Our goal is a crystal with a minimum direct gap of 1.950 eV, within 0.100 eV, among 15 crystals of space group R3m that contain oxygen. With LDA in Quantum ESPRESSO, we calculate one candidate at a time until we find one. The structures entering these calculations come from an earlier relaxation with r2SCAN. For each candidate we already know the mean atomic mass, as listed below.

```
candidate	mean atomic mass (u)
SnPbO3	74.78
InGe3H3O6	33.21
Zn3GaInO6	43.33
AlInO3	37.96
MgScGaO4	29.00
MgGaInO4	38.98
KNbO3	36.00
ScAlO3	23.99
HfPbO3	86.74
ScGe3H3O6	27.84
Tl3AsO3	105.15
NaCNO	16.25
ScZn3InO6	41.08
CsClO3	43.27
WSiSn2O8	48.11
```

For crystals of space group R3m that contain oxygen, earlier results suggest that a higher mean atomic mass mostly goes with a smaller minimum direct gap. This trend helps us decide which candidate to try next.

We start with NaCNO, whose minimum direct gap comes out as 4.411 eV.

Too high. A crystal with a higher mean atomic mass should bring us closer, so we try SnPbO3 with 74.78 u, which gives 2.101 eV.

A straight line through the last two results puts the target at a mean atomic mass of about 78.61 u. Nearest remaining: HfPbO3 (86.74 u), which gives 2.999 eV.

Against our expectation, the result for HfPbO3 moved away from the target, a reminder that the mean atomic mass is only a rough guide. The search continues. Because the value is above the target, we look for a higher mean atomic mass and take Tl3AsO3 (105.15 u). Its result is 1.919 eV.

This crystal is therefore the one we were looking for, and the search ends here.